**Tuning the mean nearest-neighbour distance of SiSeS (single layer) by share of Si replaced by Sn**

This search aimed to find the share of Si replaced by Sn that brings the mean nearest-neighbour distance of SiSeS (single layer) to 2.4096 Å, within 0.0080 Å. All runs used PBE in GPAW 26.7.0. The possible settings were 0, 25, 50, 75 and 100 %, and runs were restricted to these.

We started at 100 %, which gave 2.6537 Å. After the first run at the end of the range gave too high a value, the only settings left were on one side of it. We ran 75 % next. The result was 2.5151 Å. Drawing a straight line through the last two results put the target near 56 %. The closest setting we could use was 50 %. It gave 2.4539 Å. A linear estimate from the last two runs gave about 32 %. At 25 %, the nearest available setting, the result was 2.4305 Å. From a linear estimate through the last two runs, the target lay at about 3 %. We ran the nearest available setting, 0 %, and got 2.3910 Å. No setting met the target. 0 % and 25 % are neighbours among the available settings and their results bracket 2.4096 Å, but neither was within the tolerance. The closest was 0 %, with 2.3910 Å. A straight line between the two results reaches the target at about 12 %.